**ReO3 (P6_322): adjusting the biaxial strain in the (0001) plane to set the volume per atom**

Runs with RPBE in VASP were used to locate the biaxial strain in the (0001) plane at which the volume per atom of ReO3 (P6_322) equals 11.80 Å³ to within 0.03 Å³. Only -3, -1.5, 0 and +1.5 % are available as settings for the runs.

A first calculation at 0 % returns 12.02 Å³.
So far the value is too high. The next setting follows from the fact that stretching a crystal usually gives it more volume, which points to -3 %. Its result is 11.55 Å³.
Drawing a straight line through the last two results gives roughly -1.4 %. The next run is at -1.5 %, the nearest available setting, and gives 11.78 Å³.
That result is within the tolerance of the target, which ends the search.